Setting the biaxial strain in the (001) plane so that Ga2AsP (P-4m2) has the required band gap

Task: determine the biaxial strain in the (001) plane for which the band gap of Ga2AsP (P-4m2) equals 1.631 eV to within 0.005 eV, using G0W0@PBE calculations in VASP 6.6.1. The geometries used here come from relaxations with PBEsol. Restrict the search to 0, +0.75, +1.5 and +2.25 %, since these are the only settings at which runs can be carried out.

At 0 % the result is 1.644 eV. The first run, at the outermost setting, gave a value that is too high. With that, the search can only move in one direction. Next comes +1.5 %, with a result of 1.616 eV.

A straight line through the two latest results meets the target near +0.70 %, so the next run is at +0.75 %: 1.629 eV. The result agrees with the target of 1.631 eV within the tolerance, so no further runs are needed.